**Setting the pressure to get the target density for BiVO4 (P-4m2)**

The question was what pressure brings the density of BiVO4 (P-4m2) to 7.9 g/cm³, give or take 0.1 g/cm³. I searched for the answer with PBE in Quantum ESPRESSO 7.5. Of all the settings, only 0, 5, 10 and 20 GPa are open to me for runs.

My first run, at 0 GPa, gave 7.3 g/cm³.

The value so far was too low. Since pressure raises the density, I knew which side to go to, and the next run at 5 GPa gave 7.6 g/cm³.

From a linear estimate based on the last two results, the target should lie near 10.0 GPa. I ran the closest available setting, 10 GPa, and got 7.9 g/cm³.

That falls within the tolerance, so I did not need further runs. It took three runs in all.

Listed in the order I made them, these are all the runs mentioned above.

```json
[
  {"pressure (GPa)": 0, "density (g/cm³)": 7.3},
  {"pressure (GPa)": 5, "density (g/cm³)": 7.6},
  {"pressure (GPa)": 10, "density (g/cm³)": 7.9}
]
```